The search is among 15 crystals that contain titanium. The target is a density of 11.013 g/cm³, within 0.200 g/cm³. Calculations are made singly, with MACE-MPA-0 in MACE. The mean atomic mass is already known for each candidate. It is listed below.

| candidate | structure | mean atomic mass (u) |
|---|---|---|
| TiSnO4 | P-4m2 | 38.43 |
| TiBeCo2 | Heusler | 43.69 |
| ZrTiSiGe | Pm | 59.95 |
| Mg2TiGeS6 | R3 | 36.15 |
| TiAg2PbO4 | I-4m2 | 66.85 |
| MgTi4CoO8 | F-43m | 28.76 |
| K2MgTiO4 | Pmm2 | 26.80 |
| MgTiO3 | Pnma | 24.03 |
| Ti2InC | P6_3/mmc | 55.64 |
| CdTiO3 | I4/mcm | 41.65 |
| TiTaCo3Ru3 | P4mm | 88.60 |
| SrTi2SnSe6 | P4/mmm | 77.59 |
| Ti2Si3Ge | C2 | 42.10 |
| TiInO3 | cubic perovskite | 42.14 |
| TiNbV2O8 | C2/m | 30.89 |

Among crystals that contain titanium, a higher mean atomic mass has mostly been found together with a higher density. The choice of candidates is guided by this. First, Ti2InC is calculated. The result is 6.054 g/cm³. The value is too low. The next candidate, TiTaCo3Ru3, has a higher mean atomic mass (88.60 u). For it, 11.057 g/cm³ is obtained. With this crystal, the search is complete after two runs.